Calculations with PBEsol in VASP 6.6.1 are used to find a suitable biaxial strain in its plane for GeSe (single layer). The target is an electron affinity of 3.42 eV. The tolerance is 0.01 eV. Only the settings -0.8, 0, +0.8 and +1.6 % are available for runs.

The first run is at -0.8 %. It gives 3.40 eV.

An extreme setting was used first. Its result is too low. This leaves the settings on one side only. The workflow selects 0 % from them and obtains 3.42 eV.

The target of 3.42 eV is reached within the tolerance. The search stops after two runs.